The task is to find the pressure at which NbW2MoSe8 (Imm2) has a volume per atom of 20.0 Å³, within 0.1 Å³. Each trial is a PBE+D3(BJ) calculation in VASP. We are restricted to the settings 0, 1.5, 3 and 4.5 GPa, since runs are possible at these and at no others.

At 4.5 GPa the calculation gives 18.7 Å³. As the current value is too low and pressure lowers the volume per atom, the search moves to 3 GPa. This gives 19.1 Å³. From a linear estimate, about -0.4 GPa should hit the target. The closest available setting is 0 GPa, and its result is 20.0 Å³. This is within the tolerance, so the search stops here.